Finding the biaxial strain in the (001) plane that gives Ge2Sn3C (I-4m2) a chosen density

The question here is at which biaxial strain in the (001) plane the density of Ge2Sn3C (I-4m2) reaches 5.423 g/cm³, within 0.006 g/cm³. We answer it with PBE calculations in SIESTA. We can run the calculation at 0, +0.75, +1.5 and +2.25 %, and at no other setting.

Our starting point is 0 %, which gives 5.554 g/cm³. The result so far is too high, and stretching a crystal usually lowers its density. On that basis the search continues with +1.5 %, which returns 5.465 g/cm³. A straight line through the last two runs reaches the target at about +2.21 %. The nearest available setting is +2.25 %, which gives 5.425 g/cm³. That is close enough to the target of 5.423 g/cm³, and the search stops after three runs.